At which share of Si replaced by Ge does Si (diamond) reach a shear modulus of 44 GPa, within 1 GPa? We answer this with PET-OMat-S calculations in UPET 0.3.1. Any run has to use one of 0, 12.5, 62.5, 87.5 and 100 %.

The first run, at 62.5 %, gives 51 GPa.

Too high so far. To find the right direction, a second run at 0 % is made, giving 60 GPa.

The last step did not help, so the other side is tried at 87.5 %, giving 45 GPa.

That is close enough to the target of 44 GPa, and the search stops here.